At which biaxial strain in the (110) plane does C (diamond) reach a minimum optical phonon frequency of 1341.7 cm⁻¹, to within 2.0 cm⁻¹? This is settled by r2SCAN calculations run in the unnamed code. We can run at -3, -1.5, +1.5 and +3 %, with nothing in between.

The search starts at -3 %, which gives 1345.9 cm⁻¹. With the starting run at the edge of the range and its value too high, all remaining candidates lie on one side. Result for -1.5 %: 1334.8 cm⁻¹. Outcome: nothing within tolerance. Results for the neighbouring settings -3 % and -1.5 % lie on either side of 1341.7 cm⁻¹. -3 % comes closest with 1345.9 cm⁻¹, and a straight line between the two reaches the target at about -2.4 %.